Target: mean nearest-neighbour distance of 2.028 Å, tolerance 0.030 Å. Candidates: 10 crystals of space group R3m. Method: PET-MAD-S 1.6. Program: UPET. Calculations are made one candidate at a time. Known values of mean atomic mass for all candidates:

| candidate | mean atomic mass (u) |
|---|---|
| LiNbO3 | 29.57 |
| Ga2Au2C3 | 81.35 |
| BaAsH | 71.09 |
| PdPtTe2 | 139.18 |
| ZnSn3Te3Se | 110.41 |
| Si9Ge5 | 43.99 |
| KNbO3 | 36.00 |
| Ge5Sn3 | 89.91 |
| TiSi2N4 | 22.87 |
| Zr2Hf2N3 | 83.06 |

Among crystals of space group R3m, a higher mean atomic mass has mostly gone with a larger mean nearest-neighbour distance in earlier results. The next candidate is chosen on this basis.

Candidate 1: PdPtTe2. Calculated mean nearest-neighbour distance: 2.615 Å. Above target. Selecting a lower mean atomic mass: Ga2Au2C3, mean atomic mass 81.35 u, result 2.015 Å. This crystal is the one sought, and the search ends.